# Which pressure gives V (bcc) the Drude plasma energy we want?

I want the Drude plasma energy of V (bcc) to come to 8.95 eV, within 0.03 eV, and I search for the pressure that achieves this with LDA calculations in VASP 6.6.1. Runs are available at 0, 4, 8, 12 and 16 GPa and at no other setting.

At 16 GPa, the first result is 9.38 eV. My first run already used a setting at one end of the range, and its value came out too high. That leaves only settings on one side, so I try 12 GPa next. It gives 9.24 eV. The linear estimate from the last two runs is about 3.7 GPa. I use 4 GPa, the nearest available setting, which gives 8.93 eV. This meets the target of 8.95 eV within the tolerance, and the search stops.